Which of 10 crystals of two elements has a density of 2.13 g/cm³ within 0.09 g/cm³? Density is calculated one candidate at a time with Tersoff in LAMMPS.

The candidates with their known mean atomic mass:

```
candidate  structure  mean atomic mass (u)
Si5Ge3            Pm                  44.8
SiGe              P1                  50.4
SiGe5           P3m1                  65.2
Si3Ge           C2/m                  39.2
Si4Ge            R3m                  37.0
Si3Ge5         P-43m                  55.9
Si3Ge5          Amm2                  55.9
SiGe9            R3m                  68.2
Si15Ge          P3m1                  30.9
SiO2        P4_12_12                  20.0
```

Previous results for crystals of two elements mostly pair a higher mean atomic mass with a higher density, and candidates are chosen accordingly. Starting with Si3Ge5 (P-43m): density 4.30 g/cm³. The value is above the target, so the next candidate has a lower mean atomic mass. This is SiO2 (20.0 u), which gives 2.17 g/cm³. This crystal is the one looked for, and the search ends here.